From a set of 9 crystals of space group P-4m2, a crystal with a mean nearest-neighbour distance of 1.95 Å, allowing a deviation of 0.03 Å, is to be found. Each candidate is calculated individually in GPAW 26.7.0 at the revPBE level. The candidates are listed below together with their mean atomic mass, which is known beforehand.

| candidate | mean atomic mass (u) |
|---|---|
| TiGeO4 | 30.7 |
| GaBAs2 | 57.6 |
| SiGe2Sn | 73.0 |
| GeSnO4 | 42.6 |
| SiC3 | 16.0 |
| Cd2TeSe | 107.8 |
| InCuTe2 | 108.4 |
| HfGeO4 | 52.5 |
| SiSnC2 | 42.7 |

Candidates are selected using a trend found in earlier results for crystals of space group P-4m2: those with a higher mean atomic mass mostly have a larger mean nearest-neighbour distance.

A first calculation is made for SiC3, yielding 1.70 Å.

This result is below the target, so a crystal with a higher mean atomic mass is taken next: GeSnO4, whose mean atomic mass is 42.6 u. It gives 1.94 Å.

The search ends here, since this crystal reaches the target of 1.95 Å within the tolerance after two runs.